We search 13 crystals of space group Pa-3 for an elastic constant C11 of 277.69 GPa, with a tolerance of 10.00 GPa. Candidates are calculated one by one using PBEsol in the unnamed plane-wave code.

Earlier calculations give the volume per atom for every candidate. These values are collected in the following table.

```
candidate  volume per atom (Å³)
MoSe2                     19.75
TiO2                       9.47
PtSe2                     19.27
RuO2                       9.31
NiSe2                     16.51
AlHO2                      6.76
PdTe2                     23.70
IrO2                       9.58
LuHO2                      9.98
ScHO2                      8.69
GeO2                       8.71
InHO2                      9.42
PtAs2                     17.82
```

Among crystals of space group Pa-3, a larger volume per atom has mostly gone with a lower elastic constant C11 in earlier results. The search uses this to choose candidates.

1. The search begins with PtSe2, which gives 180.67 GPa.
2. We need a higher value and therefore a smaller volume per atom. The next candidate, NiSe2 (16.51 Å³), yields 181.19 GPa.
3. Since the value is below the target, the next choice is LuHO2, whose volume per atom is smaller at 9.98 Å³. The result is 272.73 GPa.

This crystal meets the target of 277.69 GPa, and the search stops here.